Among 12 single layers, a crystal with an ionisation energy of 9.01 eV, within 0.20 eV, was sought. Candidates were calculated one after another using HSE06 in Quantum ESPRESSO. The geometries had been relaxed with a different method, r2SCAN, prior to these calculations. Earlier calculations had already given band gap for every candidate. These values are listed below.

| candidate | band gap (eV) |
|---|---|
| ZnCoBr4 | 3.1 |
| NiH2O2 | 3.0 |
| CdCl2 | 5.2 |
| ZnBr2 | 4.7 |
| HfBr2 | 1.4 |
| CaH2O2 | 5.2 |
| FeCl3 | 3.1 |
| CdI2 | 3.5 |
| CdBr2 | 4.3 |
| CdH2O2 | 3.7 |
| ZrBr2 | 1.1 |
| ZrS3 | 2.1 |

Candidates were picked using a trend seen in earlier results for single layers, where those with a larger band gap mostly showed a higher ionisation energy. Starting with CdBr2, the result was 8.00 eV. To bring the value up toward the target, CdCl2 was taken next for its larger band gap of 5.2 eV. The result was 8.90 eV. CdCl2 met the target with 8.90 eV, after two runs.